**Which of the crystals of space group I-4 that contain phosphorus has the required longitudinal speed of sound**

In this exercise, the longitudinal speed of sound of 13 crystals of space group I-4 that contain phosphorus is calculated candidate by candidate with PET-OMat-S in UPET, until one is found at 6.250 km/s within 0.080 km/s.

Earlier work has established the volume per atom of all candidates. The values are as follows.

\begin{tabular}{lr}
\hline
candidate & volume per atom (Å³) \\
\hline
BPO4 & 10.998 \\
Cd2SiSnP4 & 23.865 \\
MgCdSn2P4 & 25.857 \\
LiZnPO4 & 12.300 \\
Mg2SiGeP4 & 21.892 \\
Zn2SiSnP4 & 21.203 \\
AlGa4P5 & 20.873 \\
Zn2SiGeP4 & 19.886 \\
Ga5As4P & 23.191 \\
CdCuGe2P4 & 21.015 \\
SrCdSn2P4 & 28.873 \\
MgCdSi2P4 & 21.419 \\
BeCdSi2P4 & 19.174 \\
\hline
\end{tabular}

Since earlier results for crystals of space group I-4 that contain phosphorus show that a larger volume per atom mostly accompanies a lower longitudinal speed of sound, we let the volume per atom guide the choice. The first calculation, for Cd2SiSnP4, yields a longitudinal speed of sound of 4.977 km/s. The value lies below the target, which points to a crystal with a smaller volume per atom. For Zn2SiGeP4, with 19.886 Å³, the result is 6.348 km/s. The last two results suggest, on a straight line, a volume per atom of about 20.170 Å³. We therefore calculate AlGa4P5, whose volume per atom of 20.873 Å³ is the closest remaining, and obtain 6.229 km/s. This meets the requirement, and the search is complete after three runs.